Screening crystals of space group Pm-3m for a given Debye temperature

Here we search 10 crystals of space group Pm-3m for a Debye temperature of 380.0 K within 10.0 K. We run MACE-MPA-0 calculations in MACE, one candidate after the other. For each candidate, the mean nearest-neighbour distance is known from previous calculations. We list these values first.

```
candidate  mean nearest-neighbour distance (Å)
Ba3PbS4                                 3.1744
Sc4CN3                                  2.2890
MnCd3O4                                 2.3607
Mg3PbS4                                 2.7437
TaO                                     2.1247
Y3InO                                   2.6112
Ba3ZnO                                  2.9797
NbO                                     2.1245
Sc3PbB                                  2.5375
ZnPb3Se4                                3.0266
```

Among crystals of space group Pm-3m, a larger mean nearest-neighbour distance has mostly gone with a lower Debye temperature in earlier results. This tells us where to look first.

The first candidate is Ba3PbS4, and its Debye temperature comes out as 236.4 K. We fell short, so next comes Ba3ZnO, whose mean nearest-neighbour distance of 2.9797 Å is smaller. Its result is 180.5 K. With Ba3ZnO, the result moved away from the target although the mean nearest-neighbour distance pointed the other way. We take this into account and go on. To bring the result up, we pick a crystal with a smaller mean nearest-neighbour distance, namely Sc3PbB at 2.5375 Å. The calculation gives 376.3 K. So this crystal fits the target within the tolerance, and we stop here.